# Screening of crystals that contain selenium for a target mean nearest-neighbour distance

The objective was a mean nearest-neighbour distance of 2.76 Å, within 0.02 Å, from one of 14 crystals that contain selenium. Candidates were calculated one after another in UPET with PET-OMAD-S. The mean atomic mass was known for each candidate in advance:

\begin{tabular}{lrr}
\hline
candidate & structure & mean atomic mass (u) \\
\hline
ZnSe2 & Pa-3 & 74 \\
Pb3SeS2 & Cmcm & 127 \\
Cs6Y2ScAs3Se3 & P-62m & 99 \\
MgPbSe2 & R-3m & 97 \\
GeSn2TeSe3 & Cm & 96 \\
HfSn3Se8 & I-42m & 97 \\
Na7LiSe4 & P-43m & 40 \\
Cd3Te2Se & I-4m2 & 112 \\
Cd3TeSeS & P3m1 & 96 \\
SnSe & CsCl type & 99 \\
MgSe & NiAs type & 52 \\
Zn5TeSeS3 & C222 & 63 \\
Li2Bi2Se3S & Imm2 & 88 \\
Pb4TeSeS2 & Cmmm & 137 \\
\hline
\end{tabular}

For crystals that contain selenium, earlier results indicated that the mean nearest-neighbour distance was mostly larger where the mean atomic mass was higher. The search made use of this. The first candidate was MgPbSe2, with a mean nearest-neighbour distance of 2.83 Å. The value was above the target. Li2Bi2Se3S followed, with a lower mean atomic mass of 88 u, and yielded 2.76 Å. This crystal fulfilled the target, 2.76 Å, and the search ended after two runs.